**Setting the maximum zone-centre phonon frequency without LO shift of Ga2InAsP2 (P3m1) by varying the pressure**

At which pressure does the maximum zone-centre phonon frequency without LO shift of Ga2InAsP2 (P3m1) reach 370.41 cm⁻¹, within 1.00 cm⁻¹? Runs with r2SCAN in VASP answer this. Runs are restricted to 0, 2, 4 and 6 GPa, and the search is confined to these settings.

The search begins at 0 GPa, with a result of 360.14 cm⁻¹. The opening run, at the extreme setting, gave a value below the target. That leaves settings on a single side, and 2 GPa came next, with a result of 370.30 cm⁻¹. This is within the tolerance. The search is complete after two runs.